Matching a target ionisation energy within films that contain phosphorus

Among 16 films that contain phosphorus, we look for an ionisation energy of 5.02 eV within 0.03 eV, running PBEsol calculations in VASP 6.6.1 for one candidate at a time.

Earlier calculations provide the mean nearest-neighbour distance of each candidate, listed below.

| candidate | crystal structure | film | mean nearest-neighbour distance (Å) |
|---|---|---|---|
| Al3Ga2As3P2(010) | Cm | 7.9 Å | 2.370 |
| B3P2N(100) | Imm2 | 6.0 Å | 1.638 |
| Al3In2AsP4(11-20) | R3m | 8.0 Å | 2.388 |
| Al2Ga2P3Cl3(100) | C2 | 5.1 Å | 2.351 |
| Al2Ga3AsP4(010) | Cm | 7.8 Å | 2.343 |
| In2SbP(110) | – | 9 Å, P at the surface | 2.634 |
| Pb2P2S7(001) | C2 | 14.6 Å | 2.175 |
| Ga5SbAs2P2(010) | Cm | 4.0 Å | 2.353 |
| AlGa2Sb2P(11-20) | P3m1 | 6.3 Å | 2.504 |
| Al5AsP4(100) | I-4 | 4.4 Å | 2.316 |
| Al3In2P5(100) | Imm2 | 4.0 Å | 2.339 |
| Al3AsP2(11-20) | P3m1 | 7.8 Å | 2.354 |
| In5SbP4(11-20) | R3m | 8.5 Å | 2.555 |
| Al4GaAs2P3(11-20) | R3m | 7.9 Å | 2.365 |
| Al2GaInP4(010) | Cm | 9.8 Å | 2.364 |
| Al2GaAs2P(100) | Imm2 | 5.9 Å | 2.399 |

The search relies on earlier results for films that contain phosphorus, in which a larger mean nearest-neighbour distance mostly comes with a lower ionisation energy.

First we calculate Al3Ga2As3P2(010) and obtain 5.38 eV.

To bring the value down, we take In2SbP(110), a crystal with a larger mean nearest-neighbour distance of 2.634 Å. The result is 4.85 eV.

By linear estimate from the last two results, the target lies near a mean nearest-neighbour distance of 2.549 Å. The closest remaining candidate, In5SbP4(11-20) at 2.555 Å, gives 5.02 eV.

The result identifies this crystal as the one sought, which completes the search.